At which share of Ru replaced by Co does the lattice parameter a of AlRu (CsCl type) reach 2.8832 Å, within 0.0070 Å? Calculations with RPBE in GPAW answer this. Calculations can be run at 0, 25, 50, 75 and 100 % only.

At 50 % the result is 2.9614 Å. The result lies above the target, and a single run gives no direction. The run at 0 % gives 3.0250 Å.

Moving the other way, to 100 %, gives 2.8786 Å. This meets the target within the tolerance. The search ends after three runs.